To find where the strain normal to the plane of Al2AsP (R3m) comes to -0.55 %, within 0.10 %, we vary the biaxial strain in the (0001) plane and calculate each setting with r2SCAN in GPAW. Each candidate setting must come from this list: -2.4, -1.2, +1.2 and +2.4 %.

Starting at -2.4 %, we get 1.25 %. So far the result is too high, and physics points the way: a crystal that is stretched in a plane usually gets thinner across it. The search therefore tries -1.2 % and obtains 0.61 %. Drawing a straight line through the two latest points puts the target near +1.0 %. At +1.2 %, the nearest setting we can use, the value is -0.59 %. This one is within the tolerance, and the search finishes.